Screening crystals of three elements for a prescribed minimum direct gap

We search 11 crystals of three elements for a minimum direct gap of 0.65 eV, allowing a tolerance of 0.05 eV. Each candidate is treated individually with GPAW 26.7.0 at the PBEsol level. Structural relaxation preceded the present calculations and was carried out with r2SCAN+rVV10. For every candidate, the mean atomic mass is available beforehand and is summarized in the table.

```
candidate  structure  mean atomic mass (u)
Ge3PbS4           Pm                 69.17
Ge3PbSe4          Pm                 92.62
Ge2TeSe       Pmn2_1                 87.96
Ge3PbTe4          Pm                116.94
ZnSnO2          P4mm                 54.02
AlB2N3          C2/m                 15.10
Ge4Se3S           Pm                 69.94
W3Te4Se2        P3m1                135.54
AlGa2N3         Fmm2                 34.74
Ge2TeSe       P2_1/m                 87.96
HfPdS4          P2/m                 68.86
```

For crystals of three elements, prior data suggest that the mean atomic mass and the minimum direct gap move in opposite directions: a higher mean atomic mass mostly coincides with a smaller minimum direct gap. This relation is used to guide the search.

The first candidate is ZnSnO2, with a calculated minimum direct gap of 1.82 eV. With the result too high, Ge3PbTe4 is selected for its higher mean atomic mass (116.94 u). Its calculated value is 0.58 eV. With the result too low, Ge3PbSe4 is selected for its lower mean atomic mass (92.62 u). Its calculated value is 0.83 eV. We report a negative outcome for this search. The available results, together with the rule used to guide it, place the mean atomic mass of the wanted crystal between 92.62 u and 116.94 u. No candidate that remains untested falls in this window. Among the crystals evaluated, Ge3PbTe4 came closest, with 0.58 eV.